Setting the density of Ba2TaFeO6 (P4/mmm) by varying the pressure

We look for the pressure that brings the density of Ba2TaFeO6 (P4/mmm) to 8.303 g/cm³, allowing a tolerance of 0.030 g/cm³. The calculations use PBEsol in VASP 6.6.1. Calculations are available only at 0, 3, 6, 9 and 12 GPa, so the answer has to be one of these settings.

We begin at 0 GPa and obtain 7.690 g/cm³. At present the result is too low. We know that pressure raises the density, and this points towards 6 GPa. That setting gives 8.014 g/cm³. From a straight line through the two latest points, the target should lie at roughly 11.4 GPa. A run at 12 GPa, the nearest setting to this, yields 8.315 g/cm³. Since this is within the tolerance of the target value, the search is complete after three runs.